# Adjusting the biaxial strain in the (111) plane to set the mean nearest-neighbour distance of MgO (rock salt)

This section describes a search: at which biaxial strain in the (111) plane does the mean nearest-neighbour distance of MgO (rock salt) come to 2.139 Å, within 0.003 Å? The calculations were done with PBEsol, using VASP 6.6.1. For this question the available settings are -1.5, 0, +1.5 and +3 %. Intermediate values cannot be run.

Our starting point is 0 %, which gives 2.105 Å. The result so far is too low, and stretching a crystal usually moves its atoms apart. On that basis the search continues with +1.5 %, which returns 2.122 Å. Following a straight line through the last two runs leads to roughly +3.0 %. The closest available setting, +3 %, yields 2.140 Å. The result lies within the tolerance, which completes the search after three runs.